Search among crystals that contain magnesium for a given volume per atom

This section searches 11 crystals that contain magnesium for one with a volume per atom of 12.4 Å³ to within 0.7 Å³, calculating the volume per atom of each candidate in turn with PBE in VASP. Known mean atomic mass of the candidates:

<table>
<tr><th>candidate</th><th>structure</th><th>mean atomic mass (u)</th></tr>
<tr><td>Mg5Te2</td><td>P6/mmm</td><td>53.82</td></tr>
<tr><td>MgS</td><td>P-1</td><td>28.18</td></tr>
<tr><td>KMgF3</td><td>cubic perovskite</td><td>24.08</td></tr>
<tr><td>MgZn2O3</td><td>C2/m</td><td>33.84</td></tr>
<tr><td>MgBr</td><td>R-3m</td><td>52.10</td></tr>
<tr><td>MgAl2Cl2</td><td>P-3m1</td><td>29.83</td></tr>
<tr><td>MgBe2SO2</td><td>P4mm</td><td>17.73</td></tr>
<tr><td>MgIr2H2</td><td>I4/mmm</td><td>82.15</td></tr>
<tr><td>Mg3Si2N</td><td>P4/mmm</td><td>23.85</td></tr>
<tr><td>MgCd2Te3</td><td>R-3m</td><td>105.32</td></tr>
<tr><td>MgZr2O3</td><td>P4/mmm</td><td>42.46</td></tr>
</table>

The selection uses a trend seen in earlier results for crystals that contain magnesium: a higher mean atomic mass mostly comes with a larger volume per atom.

Starting with KMgF3 gives 13.2 Å³. The value is above the target. The next candidate, Mg3Si2N, has a lower mean atomic mass (23.85 u) and gives 14.6 Å³. Contrary to the rule, Mg3Si2N lies further from the target than the previous candidate, so the mean atomic mass does not determine the result alone. Since the result exceeds the target, the search turns to MgBe2SO2, whose mean atomic mass is lower, at 17.73 u. Its result is 11.8 Å³. With a deviation from 12.4 Å³ inside the tolerance, this crystal is the one sought.